Searching crystals that contain gallium for a wanted transverse speed of sound

Goal: a transverse speed of sound of 3.12 km/s, within 0.07 km/s, among 15 crystals that contain gallium. Method: MACE-MPA-0 in MACE, applied to one candidate after another. For each candidate, earlier calculations provide the mean nearest-neighbour distance. These values are collected below.

```json
[
  {"candidate": "Ga3In5Ni4", "structure": "P-43m", "mean nearest-neighbour distance (Å)": 2.61},
  {"candidate": "Al2Ga5As5P2", "structure": "R3m", "mean nearest-neighbour distance (Å)": 2.44},
  {"candidate": "AlGaSbP", "structure": "Pmm2", "mean nearest-neighbour distance (Å)": 2.47},
  {"candidate": "Al2Ga6As7P", "structure": "P3m1", "mean nearest-neighbour distance (Å)": 2.47},
  {"candidate": "Ga2CO", "structure": "P-6m2", "mean nearest-neighbour distance (Å)": 2.07},
  {"candidate": "TaGaO4", "structure": "I4_1/amd", "mean nearest-neighbour distance (Å)": 1.86},
  {"candidate": "ScGaO3", "structure": "R3c", "mean nearest-neighbour distance (Å)": 1.98},
  {"candidate": "Sc6Ga2O", "structure": "Fm-3m", "mean nearest-neighbour distance (Å)": 2.39},
  {"candidate": "AlGa2BAs4", "structure": "Cm", "mean nearest-neighbour distance (Å)": 2.31},
  {"candidate": "Li2AlGaO4", "structure": "C222_1", "mean nearest-neighbour distance (Å)": 1.84},
  {"candidate": "Ga4InSb5", "structure": "I-4", "mean nearest-neighbour distance (Å)": 2.70},
  {"candidate": "AlGaAg2S4", "structure": "I-4", "mean nearest-neighbour distance (Å)": 2.36},
  {"candidate": "GaIn2P3", "structure": "Cm", "mean nearest-neighbour distance (Å)": 2.48},
  {"candidate": "Al2GaBN4", "structure": "Pmm2", "mean nearest-neighbour distance (Å)": 1.81},
  {"candidate": "Ga3AsP2", "structure": "P3m1", "mean nearest-neighbour distance (Å)": 2.40}
]
```

Among crystals that contain gallium, a larger mean nearest-neighbour distance mostly goes with a lower transverse speed of sound. Earlier results show this. It guides which candidate to try next. Starting with Al2GaBN4, we obtain 5.31 km/s. The result is too high. GaIn2P3 has a larger mean nearest-neighbour distance, namely 2.48 Å. It comes out at 2.72 km/s. Drawing a straight line through the last two results gives about 2.38 Å for the mean nearest-neighbour distance. Of those left, Sc6Ga2O (2.39 Å) is nearest: 3.36 km/s. Above the target, so we move to a larger mean nearest-neighbour distance. AlGaSbP (2.47 Å) yields 2.83 km/s. The linear estimate from the last two results is a mean nearest-neighbour distance of about 2.43 Å. Among the remaining candidates, Al2Ga5As5P2 is nearest, with 2.44 Å. The result is 2.93 km/s. We are below the target. We pick a crystal with a smaller mean nearest-neighbour distance. That is Ga3AsP2, with 2.40 Å, and it gives 3.06 km/s. The target was 3.12 km/s. This crystal meets it, so the search stops here.